I looked for a crystal among 8 crystals of space group P1 whose lattice parameter a is 6.486 Å, allowing 0.040 Å either way, using optB88-vdW in CP2K 2026.2 on one candidate at a time.

The mean atomic mass is already known for every candidate and is listed below.

| candidate | mean atomic mass (u) |
|---|---|
| ZrHfBr7Cl | 86.45 |
| ZnCdSn2As2P2 | 78.38 |
| Ga5Sb2AsP2 | 72.90 |
| Y2Al2GaInN6 | 41.70 |
| TaNbW2S8 | 74.83 |
| Mg3ZnSi4N8 | 22.67 |
| ZrHfBr3Cl5 | 68.67 |
| Ga5SbAsP3 | 63.82 |

Among crystals of space group P1, a higher mean atomic mass has mostly gone with a larger lattice parameter a in earlier results, so I let that guide which candidate to try. The first candidate is Y2Al2GaInN6, and its lattice parameter a comes out as 5.366 Å. The value falls short, so the next candidate is ZrHfBr7Cl, with the higher mean atomic mass of 86.45 u. I get 6.470 Å. The result is close enough to 6.486 Å, which makes this the crystal I was after.